Log: surface energy of HfTiC2 (P4/mmm) as a function of thickness of a film with (110) faces

Question for this entry: at which thickness of a film with (110) faces does the surface energy of HfTiC2 (P4/mmm) come to 1.94 J/m² (within 0.01 J/m²)? I answer it with PBEsol runs in GPAW. The settings open to me are 4.5, 6.7, 8.9 and 11.2 Å, and nothing else.

I started at 6.7 Å and got 1.88 J/m². Too low. With a single point I cannot tell the direction, so I tried 8.9 Å as well and got 1.84 J/m². Further from the target than before. On the other side, 4.5 Å gives 1.94 J/m². This is within tolerance, so the search ends after three runs.

For the record, these are all the runs in the order they were made.

| thickness (Å) | surface energy (J/m²) |
|---|---|
| 6.7 | 1.88 |
| 8.9 | 1.84 |
| 4.5 | 1.94 |